# Finding the right pressure for a chosen mean nearest-neighbour distance in TaNbN2 (P3m1)

The task is to find the pressure at which TaNbN2 (P3m1) has a mean nearest-neighbour distance of 1.961 Å, within 0.001 Å, using r2SCAN calculations in VASP. The calculations can only be run at a fixed set of settings: 0, 2.5, 5 and 10 GPa.

The search opens at 0 GPa, with a result of 1.972 Å.

The result so far is too high, and physics points the way: pressure usually brings the atoms closer together. Moving accordingly to 5 GPa gives 1.962 Å. With that, the target of 1.961 Å is met within the tolerance after two runs.